This entry finds the pressure at which the density of RbYS2 (R-3m) reaches 3.90 g/cm³, within 0.01 g/cm³. Calculations with LDA in SIESTA supply each value. Only the settings 0, 0.5, 1 and 2 GPa are available for this search.

At 1 GPa, the first calculation gives 3.94 g/cm³. So far the result is too high, and pressure raises the density. The next run therefore uses 0.5 GPa and yields 3.90 g/cm³. This result is close enough to 3.90 g/cm³, and the search ends after two runs.